### Electron affinity search among films with (11-20) faces

Task: find which of 12 films with (11-20) faces has an electron affinity of 4.423 eV, within 0.100 eV. Electron affinity calculated one candidate at a time with r2SCAN in VASP. Structures relaxed beforehand with PBE. Candidates with their band gap, as calculated before:

| candidate | crystal structure | film | band gap (eV) |
|---|---|---|---|
| Mg2Zn8Te5S5(11-20) | – | 8 Å, Te at the surface | 2.772 |
| BeSe(11-20) | – | 11 Å, Se at the surface | 3.598 |
| LiCrSeS(11-20) | R3m | 7.2 Å | 0.376 |
| Pb3TeSeS(11-20) | P3m1 | 6.6 Å | 0.859 |
| LiBiO3(11-20) | R-3c | 5.5 Å | 0.715 |
| BaMgC2O6(11-20) | R-3m | 5.1 Å | 4.623 |
| Cd2SeS(11-20) | R-3m | 7.9 Å | 0.599 |
| Al3Ga2SbAs4(11-20) | R3m | 8.2 Å | 1.242 |
| CsLaNF(11-20) | R3m | 7.7 Å | 1.020 |
| Pb2PF(11-20) | R-3m | 8.3 Å | 0.657 |
| LiAlO2(11-20) | R-3m | 7.1 Å | 3.905 |
| AlAs(11-20) | wurtzite | 6.1 Å | 1.288 |

Earlier results for films with (11-20) faces show that a larger band gap mostly goes with a smaller electron affinity. This guides the choice of candidates here.

1. LiBiO3(11-20) first. Result 6.639 eV.
2. Too high, so the search moves to a larger band gap. Mg2Zn8Te5S5(11-20), with 2.772 eV, gives 3.099 eV.
3. Below target, so smaller band gap next: AlAs(11-20), band gap 1.288 eV, gives 4.416 eV.

That meets the target of 4.423 eV, so this crystal is the one looked for. Stopped after three runs.